# Thickness of a film with (11-20) faces as a control on the mean nearest-neighbour distance of Cu3Au (R-3m)

Calculations with EAM in LAMMPS are used to determine the thickness of a film with (11-20) faces at which Cu3Au (R-3m) has a mean nearest-neighbour distance of 2.495 Å, to within 0.001 Å. It should be kept in mind that the calculations were restricted to 4, 5.4, 6.7 and 8.1 Å.

We begin at 8.1 Å, where the calculation yields 2.521 Å. Starting from an end setting, the search obtained a value above the target, so only settings on the opposite side remain under consideration. Of these, 6.7 Å is taken next and gives 2.520 Å. The change was in the right direction but too small, so we go on to 5.4 Å and obtain 2.504 Å. The direction was correct, though the step was not large enough. At 4 Å, further on, the value is 2.495 Å. With the result now inside the tolerance, the search ends. It required four runs in all.